## Crystals that contain selenium: identification of a crystal with a specified minimum direct gap

Target: minimum direct gap of 0.9 eV, within 0.1 eV, among 11 crystals that contain selenium. Method HSE06, program VASP, one candidate per run. Relaxation of the structures had been done with r2SCAN in advance. Known mean atomic masses of the candidates:

| candidate | structure | mean atomic mass (u) |
|---|---|---|
| Mg2GaCuSe4 | I-42m | 62.22 |
| MgSe | NiAs type | 51.64 |
| GeSe | rock salt | 75.80 |
| ZrZnCu2Se4 | I-42m | 74.95 |
| GaCuSeS | P-4 | 61.08 |
| Mg5TeSe4 | I-4m2 | 56.50 |
| Cd4Te3Se | P-4m2 | 113.93 |
| CuSbSe2 | Pnma | 85.81 |
| BeCdSeS | Pmm2 | 58.11 |
| ZrSe2 | I4_1/amd | 83.06 |
| Rb2ZnSeSO6 | R-3m | 40.30 |

The selection was guided by earlier results for crystals that contain selenium, according to which those with a higher mean atomic mass mostly have a smaller minimum direct gap.

Mg2GaCuSe4 is calculated first: 2.2 eV.

To bring the value down, ZrSe2 is calculated (mean atomic mass 83.06 u, higher): 0.9 eV.

This result meets the target of 0.9 eV, so the crystal sought has been found, after two runs.